This section searches 16 films with (11-20) faces for one with an electron affinity of 2.37 eV within 0.08 eV. Each candidate's electron affinity is calculated in turn with HSE06, using VASP. Structural relaxation was carried out separately, with PBE, before the present calculations were run.

The band gap of each candidate is known from earlier calculations and is listed below.

| candidate | crystal structure | film | band gap (eV) |
|---|---|---|---|
| GeSnTeSe(11-20) | R3m | 4.2 Å | 1.580 |
| CdPbTeSe(11-20) | R3m | 6.5 Å | 2.278 |
| Ga2InSbAs2(11-20) | P3m1 | 10.7 Å | 1.306 |
| SnPbTeS(11-20) | R3m | 8.8 Å | 1.452 |
| AlGaInAs3(11-20) | P3m1 | 8.3 Å | 1.813 |
| NaScTeS(11-20) | R3m | 6.0 Å | 1.909 |
| ZrSiC2(11-20) | P6_3mc | 8.3 Å | 1.698 |
| AlInP2(11-20) | R3m | 8.1 Å | 2.177 |
| Al2AsP(11-20) | R3m | 17.9 Å | 1.687 |
| SiGe(11-20) | R-3m | 9.9 Å, H-capped | 1.621 |
| GaInSbAs(11-20) | P3m1 | 6.6 Å | 1.312 |
| ScAlN2(11-20) | R-3m | 7.6 Å | 1.614 |
| Ca2TeSe(11-20) | R-3m | 8.7 Å | 2.665 |
| NaCuCl2(11-20) | P3m1 | 8.1 Å | 3.746 |
| Cd2SeS(11-20) | R3m | 6.4 Å | 2.514 |
| Al5As4P(11-20) | R3m | 6.0 Å | 0.960 |

For films with (11-20) faces, previous results indicate that the electron affinity is mostly smaller where the band gap is larger, and the search makes use of this.

Starting with GeSnTeSe(11-20) gives an electron affinity of 3.67 eV.

This is too high, so a crystal with a larger band gap comes next: Ca2TeSe(11-20), whose band gap is 2.665 eV. It gives 2.32 eV.

This crystal is therefore the one being looked for.